**Biaxial strain in the (001) plane needed for a chosen volume per atom in SiO2 (rutile)**

We look for the biaxial strain in the (001) plane at which SiO2 (rutile) has a volume per atom of 7.55 Å³, within 0.02 Å³. The runs use PET-OMat-S+D3(BJ) in UPET 0.3.1. Calculations exist for -3, -2, -1 and 0 % and for no other settings.

First run: −1 %, giving 7.79 Å³. So far the result is too high. We know that stretching a crystal usually gives it more volume. This points to −3 %, which gives 7.56 Å³. That is close enough to 7.55 Å³. The search stops after two runs.